### Picking a crystal by formation energy from crystals that contain tin

Question: which of the 10 crystals that contain tin has a formation energy of -2.569 eV/atom, within 0.100 eV/atom? I calculate the formation energy with PBEsol in VASP, one candidate at a time. Earlier calculations give the following mean nearest-neighbour distance for the candidates:

| candidate | structure | mean nearest-neighbour distance (Å) |
|---|---|---|
| GeSnPb4 | P3m1 | 2.84 |
| Ge2SnTe2Se | P3m1 | 2.85 |
| HfSi2SnO8 | Cmmm | 1.84 |
| Si2GeSn2Pb | P3m1 | 2.63 |
| CuAuSn2 | Pnnm | 2.67 |
| BaSnB2O6 | R-3 | 1.58 |
| CsSn | Cmcm | 3.39 |
| Zn4Sn4Sb2AsP5 | P1 | 2.44 |
| Zn5SnTe6 | P3m1 | 2.66 |
| Li2SnPbO4 | P-6m2 | 2.11 |

I go by a trend from earlier results for crystals that contain tin: the ones with a larger mean nearest-neighbour distance mostly also have a higher formation energy.

For Ge2SnTe2Se, the first candidate, the formation energy is -0.206 eV/atom. Too high. I switch to a smaller mean nearest-neighbour distance, choosing BaSnB2O6 at 1.58 Å: -2.474 eV/atom. This is the crystal I was looking for, and the search ends after two runs.